# Finding the share of As replaced by P at which AlGaIn2As4 (Pmm2) has a desired density

The aim was to find the share of As replaced by P at which AlGaIn2As4 (Pmm2) attained a density of 4.452 g/cm³ within 0.050 g/cm³. Calculations were performed with PET-OMat-S in UPET 0.3.1. Only the settings 0, 25, 50, 75 and 100 % were available for the calculations.

The search began at 75 %, which gave 4.242 g/cm³. As the value lay below the target and its dependence on the setting was not yet known, a second point at 100 % was calculated. It gave 3.979 g/cm³.

A linear estimate based on the last two runs gave about 55 %, and the next calculation was made at the nearest setting, 50 %. It gave 4.478 g/cm³. The search concluded at 50 %, where the result of 4.478 g/cm³ met the target, after three runs.